Here we search among crystals. There are 11 crystals that contain tin to choose from. We want a Young's modulus of 79 GPa (within 2 GPa). Each calculation uses tblite with GFN1-xTB and covers one candidate.

We already know the mean nearest-neighbour distance of every candidate from earlier calculations. Here they are.

<table>
<tr><th>candidate</th><th>structure</th><th>mean nearest-neighbour distance (Å)</th></tr>
<tr><td>Si3Sn</td><td>R3m</td><td>2.437</td></tr>
<tr><td>Si7GeSn4</td><td>Cm</td><td>2.457</td></tr>
<tr><td>Si6GeSn</td><td>R3m</td><td>2.442</td></tr>
<tr><td>Si2Ge4SnPb</td><td>I-4</td><td>2.510</td></tr>
<tr><td>SiGe2Sn3</td><td>P3m1</td><td>2.624</td></tr>
<tr><td>Si7Sn</td><td>I-42m</td><td>2.427</td></tr>
<tr><td>Si2Ge3Sn6Pb</td><td>C2</td><td>2.640</td></tr>
<tr><td>SiSn</td><td>P6_3mc</td><td>2.613</td></tr>
<tr><td>Ge7Sn</td><td>P-43m</td><td>2.522</td></tr>
<tr><td>Si2Ge3Sn3</td><td>Cm</td><td>2.491</td></tr>
<tr><td>SiSn5</td><td>P-3m1</td><td>2.707</td></tr>
</table>

Here a rule from crystals that contain tin helps. As the mean nearest-neighbour distance goes up, the Young's modulus mostly goes down in these crystals. We choose accordingly.

First up: Si3Sn. We get a Young's modulus of 84 GPa. Above the target, so the next candidate should have a larger mean nearest-neighbour distance. Si6GeSn, at 2.442 Å, gives 96 GPa. The result for Si6GeSn moved away from the target. This goes against the rule of thumb. So the mean nearest-neighbour distance is not all that counts. We carry on. Since the value exceeds the target, the next candidate should have a larger mean nearest-neighbour distance. This is Ge7Sn, at 2.522 Å, which yields 79 GPa. That is our crystal. In total we made three runs.